## Finding the biaxial strain in the (010) plane at which ReB4 (Immm) reaches a target density

At which biaxial strain in the (010) plane does the density of ReB4 (Immm) reach 8.796 g/cm³, within 0.010 g/cm³? Runs with MACE-MPA-0 in MACE 0.3.16 answer this. Runs are restricted to 0, +0.75, +1.5 and +2.25 %, and the search is confined to these settings.

The first run, at +0.75 %, gives 8.954 g/cm³. It is known that stretching a crystal usually lowers its density. Because the current value is too high, the next run used +1.5 % and obtained 8.875 g/cm³. A straight line through the last two runs reaches the target at about +2.25 %. The nearest available setting, +2.25 %, gives 8.797 g/cm³. That result is within the tolerance, and the search stops after three runs.